We search 11 crystals that contain boron for a volume per atom of 10.283 Å³, within 0.200 Å³, using r2SCAN calculations in VASP, one candidate after another.

The following table gives the mean atomic mass, which is known in advance for all candidates:

```
candidate  structure  mean atomic mass (u)
W2Mo2BP         P2_1                 100.2
AgSiBO4          I-4                  30.1
InBC           P-6m2                  45.9
BAsO4            I-4                  25.0
Al3GaB2N6       P3m1                  21.4
AlB3P2N2        P3m1                  18.7
LaPt2B2C      I4/mmm                  93.8
GaB2Sb3         Imm2                  76.1
Cr3GaB4         Pmmm                  33.6
GaB2P3          P3m1                  30.7
VMoB2           Amm2                  42.1
```

Among crystals that contain boron, earlier results show that a higher mean atomic mass mostly goes with a larger volume per atom. We use this to choose the next candidate.

1. We start with AgSiBO4. Its volume per atom comes out as 11.232 Å³.
2. The result is too high, so the search moves to a lower mean atomic mass. For BAsO4, with 25.0 u, the value is 11.492 Å³.
3. The result for BAsO4 moved away from the target, against the rule of thumb, so mean atomic mass is not all that counts. The search goes on. Since the result is too high, we pick a crystal with a lower mean atomic mass, namely AlB3P2N2 (18.7 u), and get 10.154 Å³.

This crystal matches the target of 10.283 Å³ within the tolerance, so it is the one we were looking for.